This search covered 10 films with (11-20) faces that contain silicon and sought a work function of 4.11 eV, within 0.03 eV. Each candidate was calculated individually with PBE using GPAW 26.7.0. Earlier calculations had provided the mean nearest-neighbour distance for every candidate, as summarised in the following table.

| candidate | crystal structure | film | mean nearest-neighbour distance (Å) |
|---|---|---|---|
| SiSn2C(11-20) | P3m1 | 5.9 Å | 2.2845 |
| TaNbSi(11-20) | – | 8 Å, Si at the surface | 2.5079 |
| PdRuSi4(11-20) | R-3m | 8.1 Å | 2.4332 |
| SiC2(11-20) | P3m1 | 7.4 Å | 1.6712 |
| CoSi2(11-20) | CdI2 type | 4.2 Å | 2.2757 |
| Si6GeC(11-20) | P3m1 | 5.5 Å | 2.1863 |
| TiNiSi4(11-20) | R-3m | 3.7 Å | 2.3233 |
| SiGe2Pb(11-20) | R3m | 8.5 Å | 2.5163 |
| PdPtSi4(11-20) | R-3m | 6.5 Å | 2.4993 |
| CaAlSi(11-20) | P-6m2 | 16.8 Å | 2.6970 |

Earlier results for films with (11-20) faces that contain silicon showed that those with a larger mean nearest-neighbour distance mostly had a smaller work function. This trend guided the choice of candidates.

1. We began with SiGe2Pb(11-20), which gave 4.53 eV.
2. Since the value exceeded the target, the next candidate was chosen with a larger mean nearest-neighbour distance. The calculation for CaAlSi(11-20) (2.6970 Å) yielded 4.12 eV.

The result met the target of 4.11 eV within the tolerance, and this crystal was taken as the one sought.